Finding a target minimum optical phonon frequency among crystals of space group P3m1

Our goal is a minimum optical phonon frequency of 112 cm⁻¹, within 4 cm⁻¹, among 12 crystals of space group P3m1. We compute the minimum optical phonon frequency of one candidate after another with PET-OMat-S+D3(BJ) in UPET. From earlier calculations, each candidate has the following mean nearest-neighbour distance:

```
candidate    mean nearest-neighbour distance (Å)
Zn3HgTe4                                    2.66
Ga5InSb3As3                                 2.55
ScGaInN3                                    2.21
Sn4SeS7                                     2.60
Ga4Te3S                                     2.53
GaAlSb2                                     2.66
MgZnCd2Te4                                  2.74
Zn2SeS                                      2.36
ZnCdHgSe3                                   2.56
Be2SbI                                      2.41
Pt4SeS7                                     2.40
GeSn3Se4S4                                  2.57
```

The choice follows a trend seen in earlier results for crystals of space group P3m1. Those with a larger mean nearest-neighbour distance mostly have a lower minimum optical phonon frequency.

Our first choice, Be2SbI, yields 47 cm⁻¹. The value is too low. Next comes Zn2SeS, whose mean nearest-neighbour distance of 2.36 Å is smaller, and it gives 43 cm⁻¹. The result for Zn2SeS moves away from the target, against the rule of thumb, so the mean nearest-neighbour distance does not decide everything. Since the value lies below the target, we move to a smaller mean nearest-neighbour distance and take ScGaInN3, at 2.21 Å. It yields 108 cm⁻¹. That value matches the target, 112 cm⁻¹, and the search ends after three runs.